This search looks for the biaxial strain in the (0001) plane at which the volume per atom of MgGeN2 (P3m1) comes to 11.71 Å³, to within 0.02 Å³. LDA calculations, run in CP2K 2026.2. Runs are possible only at -1, -0.5, 0, +0.5 and +1 %.

First run at 0 % gives 11.68 Å³.

As stretching a crystal usually gives it more volume, a value that is too low calls for a step toward +0.5 %. That run gives 11.77 Å³. 0 % and +0.5 % are adjacent settings whose results enclose 11.71 Å³. Neither is within tolerance, so the search stops without a match. 0 % is nearer, at 11.68 Å³. By linear interpolation the target would be reached at about +0.17 %.